## Finding the biaxial strain in the (0001) plane that gives Zn2AsI (R3m) a target band gap

Target: a band gap of 0.39 eV ± 0.01 eV for Zn2AsI (R3m). The setting varied is biaxial strain in the (0001) plane, and each run is a WC calculation in SIESTA. The available settings are limited to -1, 0, +1 and +2 %.

The first run, at +2 %, gives 0.28 eV. An undershoot at the very first run, which used the outermost setting, leaves a single direction open. Moving one step in that direction, to +1 %, gives 0.30 eV. The last step went in the right direction but not far enough, so the next run is at 0 %, further on. It gives 0.32 eV. Moving further in the same direction, to -1 %, gives 0.39 eV. As this is close enough to the target of 0.39 eV, no further runs were needed.

For reference, the runs are summarised below in the order in which they were performed.

```
strain (%)  band gap (eV)
2                    0.28
1                    0.30
0                    0.32
-1                   0.39
```